At which strain along [0001] under uniaxial stress does the density of PtSn (NiAs type) come to 12.889 g/cm³, within 0.005 g/cm³? We run PET-MAD-S 1.6 calculations in UPET to find out. At present the workflow accepts just the settings -1.5, -1, -0.5 and 0 %.

We start at 0 % and get 12.859 g/cm³. The last run leaves the value too low. It is known that stretching a crystal usually lowers its density. Accordingly, the next run takes -1 %, giving 12.919 g/cm³. Drawing a straight line through the last two results, we expect the target at about -0.50 %. The closest setting we can use is -0.5 %, which gives 12.889 g/cm³. This is within the tolerance, so the search ends.

For reference, the table below gives each run described so far, in the order of execution.

```json
[
  {"strain (%)": 0, "density (g/cm³)": 12.859},
  {"strain (%)": -1, "density (g/cm³)": 12.919},
  {"strain (%)": -0.5, "density (g/cm³)": 12.889}
]
```